I want to know at what pressure the minimum direct gap of ZnAl2SiO6 (P-3m1) comes to 2.68 eV, within 0.01 eV, and I determine this from HSE06@PBE calculations run in GPAW 26.7.0. Structural relaxation was done separately, with PBE+D3(BJ), before the calculations reported here. For this check, calculations are possible at 0, 1.5, 3 and 4.5 GPa only, and I cannot add intermediate settings.

Starting point: 4.5 GPa, with a result of 2.76 eV. The first run was at the end of the setting range, and its value was too high. With only one direction left, I moved to 1.5 GPa, which gave 2.64 eV. A linear estimate from the last two points puts the target near 2.5 GPa. I ran the closest setting, 3 GPa, and got 2.71 eV. No setting meets the target. The target of 2.68 eV lies between the results for 1.5 GPa and 3 GPa, which are neighbours, but neither is within tolerance. The closest is 3 GPa with 2.71 eV. A straight line between the two results reaches 2.68 eV at about 2.4 GPa.